This section concerns the biaxial strain in the (0001) plane needed for the strain normal to the plane of SnS2 (CdI2 type) to reach 0.81 %, within a tolerance of 0.09 %. I ran PBE+D3(BJ) calculations in VASP 6.6.1 at successive settings. Calculations can be carried out only at the following settings: -1, -0.5, +0.5 and +1 %.

The first run, at +1 %, gave -0.93 %.

It is known that a crystal that is stretched in a plane usually gets thinner across it. As my value so far was too low, I moved to +0.5 %, where the calculation gave -0.46 %.

From a linear estimate through the last two points, the target should lie at roughly -0.85 %. I chose -1 % as the nearest available setting, which gave 0.85 %.

This lies within the tolerance around the target of 0.81 %, so I ended the search after three runs.